Search among 13 crystals that contain gallium for a bulk modulus of 171 GPa, within 5 GPa. Method: PBE in the unnamed plane-wave code, one candidate per run.

For each candidate, the formation energy is already available from earlier calculations. Values are listed below.

\begin{tabular}{lr}
\hline
candidate & formation energy (eV/atom) \\
\hline
Ga4SbAs2P (P-42m) & -0.28 \\
Ga4P3N (R3m) & -0.26 \\
AlGaIn2O6 (Pm) & -1.95 \\
ScGaN2 (R-3m) & -0.90 \\
YAlGa2N4 (Pm) & -0.81 \\
Ga4BiSb3 (I4mm) & 0.03 \\
Al2Ga3BiAs4 (R3m) & -0.28 \\
Al5GaSb2As4 (Cm) & -0.35 \\
LaGaB2O6 (R3) & -2.54 \\
CaAlGa3O7 (P1) & -2.31 \\
LaAl2GaO6 (R3) & -2.69 \\
Ga2In3P5 (I-4m2) & -0.29 \\
AlGa4As5 (I-4m2) & -0.38 \\
\hline
\end{tabular}

Among crystals that contain gallium, a higher formation energy mostly goes with a lower bulk modulus, according to earlier results. The search uses this. Candidate 1, Al5GaSb2As4: bulk modulus 59 GPa. The value is too low. CaAlGa3O7, with a lower formation energy of -2.31 eV/atom, comes next and gives 104 GPa. That is too low. Next comes a crystal with a lower formation energy: LaAl2GaO6, at -2.69 eV/atom. It gives 173 GPa. This crystal matches the target of 171 GPa. The search ends after three runs.